For Zn2BeTeSe2 (P3m1), the thickness of a film with (11-20) faces is sought at which the ionisation energy equals 6.272 eV to within 0.007 eV. The ionisation energy is calculated with HSE12s using VASP. The crystal structures were relaxed beforehand with HSE06. The accessible settings are limited to 4, 6, 8 and 9.9 Å, and the answer is therefore confined to these values.

Starting at 4 Å, the calculation yielded 6.461 eV. Because the first run was made at the extreme setting and its result was too high, the search can proceed in one direction only. The run at 8 Å followed and gave 6.256 eV. Since the results at 4 Å and 8 Å bracket the target, 6 Å was chosen next. The result was 6.273 eV. The result agrees with the target of 6.272 eV within the tolerance, so no further runs are needed. The search took three runs.